Which of 9 crystals that contain titanium has a transverse speed of sound of 5.2 km/s, within 0.1 km/s? The transverse speed of sound is calculated for one candidate at a time with PBEsol in VASP.

The mean atomic mass of each candidate is known in advance and given below.

```
candidate,mean atomic mass (u)
Ti2CuRu (P4/mmm),65.1
Zr2TiC3 (I4/mmm),44.4
Hf2TiC3 (I4/mmm),73.5
TiNb2C3 (P-3m1),45.0
MgTiPt2 (P4/mmm),115.6
TiSiO4 (Pmn2_1),23.3
TiSi3C4 (P-4m2),22.5
HfTi2C3 (P-3m1),51.7
TiPdSi2 (Pmmm),52.6
```

Earlier calculations on crystals that contain titanium show mean atomic masses and transverse speeds of sound mostly moving in opposite directions: a higher mean atomic mass tends to come with a lower transverse speed of sound. The search relies on this.

The first candidate is TiPdSi2, with a transverse speed of sound of 2.0 km/s. This is too low, so the next candidate has a lower mean atomic mass: TiSi3C4, at 22.5 u. It gives 5.3 km/s. This is the crystal the search was looking for. It took two runs.